## Finding the right biaxial strain in the (100) plane for a chosen volume per atom in CrWB2 (Amm2)

We look for the biaxial strain in the (100) plane that gives CrWB2 (Amm2) a volume per atom of 9.44 Å³, within 0.02 Å³. Each run is a PBEsol calculation in SIESTA. Runs were possible at a fixed set of settings only. These were -1.2, 0, +1.2 and +2.4 %.

At 0 %, the calculation gives 9.30 Å³. The search tries +2.4 % next and gets 9.60 Å³. The reason for this choice is simple. The value was too low, and stretching a crystal usually gives it more volume.

Draw a straight line through the last two points. It reaches the target near +1.1 %. At +1.2 %, the nearest option, the result is 9.45 Å³. The value is within the tolerance. No further runs are needed.